At which pressure does YAl7N8 (P4/mmm) have a minimum direct gap of 0.30 eV? Tolerance 0.01 eV. Runs use PBEsol in GPAW 26.7.0. Settings are limited to 0, 1.5, 3 and 4.5 GPa. Other values cannot be run.

At 0 GPa the value is 0.33 eV. The first run used the setting at one end of the range. Its value was too high. Only settings on one side are left, so 3 GPa is next. It gives 0.27 eV. By a straight line through the last two points, the target lies at about 1.5 GPa. The run at 1.5 GPa, the closest setting available, gives 0.30 eV. This is within the tolerance of the target. The search ends.